**Finding a crystal with a set minimum direct gap among crystals that contain silicon**

Which of 12 crystals that contain silicon has a minimum direct gap of 1.20 eV, within 0.20 eV? Candidates are calculated one at a time, using PBE in GPAW 26.7.0. These calculations start from structures relaxed with r2SCAN. For every candidate, the mean atomic mass is already known:

| candidate | structure | mean atomic mass (u) |
|---|---|---|
| SiGe | wurtzite | 50.36 |
| HgSiH2O4 | Pmc2_1 | 36.84 |
| SiGeSnN4 | P2_1/m | 39.35 |
| HfSi2SnO8 | Imm2 | 40.11 |
| CrSi2 | P6_422 | 36.06 |
| SiGeO4 | Imm2 | 27.45 |
| SiGeN2O | P2_1 | 28.95 |
| Si3GeO8 | C2 | 23.74 |
| Si2Ge | Imm2 | 42.93 |
| ZrSiO4 | P-4m2 | 30.55 |
| Si5PbN8 | R-3m | 32.83 |
| SiGeO4 | I-4 | 27.45 |

Earlier results cover crystals that contain silicon. In these, the minimum direct gap is mostly smaller where the mean atomic mass is higher. The search uses this as a guide. The first candidate is SiGeO4 (I-4). Its minimum direct gap comes out at 4.96 eV. The value lies above the target. A candidate with a higher mean atomic mass is needed. Si2Ge, at 42.93 u, gives 1.12 eV. This is the crystal sought. The search ends after two runs.